### Dependence of the volume per atom of W (bcc) on pressure

Calculations with PET-OMAD-S in UPET 0.3.1 locate the pressure that brings the volume per atom of W (bcc) to 15.72 Å³, within 0.04 Å³. The runs are restricted to 0, 4, 8, 12 and 16 GPa.

The search starts at 8 GPa, with 15.30 Å³. With the current value too low, the search moves to 4 GPa, because pressure lowers the volume per atom. This setting gives 15.50 Å³.

A straight line through the last two runs reaches the target at about -0.4 GPa, and the nearest available setting, 0 GPa, gives 15.71 Å³. This is within the tolerance of the target, and the search ends.